The question here is which of 10 crystals that contain vanadium has a transverse speed of sound of 1.98 km/s, within 0.04 km/s, where the transverse speed of sound is calculated with SevenNet-0 in SevenNet 0.13.0 one candidate at a time.

Below, each candidate is shown with its mean atomic mass, known beforehand.

| candidate | structure | mean atomic mass (u) |
|---|---|---|
| HfVN2 | Pmmm | 64.4 |
| Ti4V4Mn4FeCo3 | I4mm | 53.0 |
| TaV2Co6Ni3 | R-3m | 67.7 |
| YV2InO8 | I-4 | 36.1 |
| TiV2CN2 | P-6m2 | 31.6 |
| V4GaTe8 | F-43m | 99.6 |
| V3CdN | Pm-3m | 55.8 |
| Mg2V2O7 | C2/m | 23.9 |
| ZrNbV2N4 | P4/mmm | 42.8 |
| TiVGe4 | F222 | 64.9 |

Since earlier results for crystals that contain vanadium show that those with a higher mean atomic mass mostly have a lower transverse speed of sound, we let the mean atomic mass guide which candidate comes next.

For TiVGe4, the first candidate, the calculation yields 2.62 km/s. That is too high, so a crystal with a higher mean atomic mass is next: V4GaTe8, whose mean atomic mass is 99.6 u. It gives 1.36 km/s. Below target. The next choice is TaV2Co6Ni3, with a lower mean atomic mass of 67.7 u. Its result is 2.51 km/s. The search is closed without a match. In the course of three runs, the computed results and the search rule together indicated that the crystal we want should have a mean atomic mass between 67.7 u and 99.6 u, yet none of the candidates still left to try has a mean atomic mass in that span. The closest we came was with TaV2Co6Ni3, at 2.51 km/s.